Matching a required density within a set of crystals that contain platinum

Candidates: 12 crystals that contain platinum. Wanted: a density of 11.6 g/cm³, allowing 0.3 g/cm³. Each is calculated in turn with PBE in GPAW. Candidates with their known mean atomic mass:

```
candidate    structure  mean atomic mass (u)
FeCoPt2        Heusler                   126
CoNiPt2           Cmmm                   127
Zr4PdPt3Si4         Pm                    97
Pt2RhTe6          C2/m                   140
Fe2NiPt           P2/m                    91
Mg3Ga2Pt3         Pmm2                   100
Li2Pt         P6_3/mmc                    70
CoPtF4            Cmmm                    55
Cu2Pt        CdI2 type                   107
Fe2NiPt           P3m1                    91
Na4PdPtAs4        C2/m                    69
Al4Ni3Pt            Pm                    60
```

For crystals that contain platinum, a higher mean atomic mass has mostly gone with a higher density in earlier results. This guides the choice here.

Began with Na4PdPtAs4 and got 4.9 g/cm³. The value is too low, so the next pick has a higher mean atomic mass. CoNiPt2, with 127 u, gives 15.6 g/cm³. The last two results, joined by a straight line, meet the target at a mean atomic mass of about 105 u. Of the remaining crystals, Cu2Pt (107 u) is closest. It gives 13.2 g/cm³. Since the last result is too high, tried Fe2NiPt (P2/m) (a lower mean atomic mass, 91 u) and got 11.8 g/cm³. Match found: this is the crystal that was looked for. Search closed.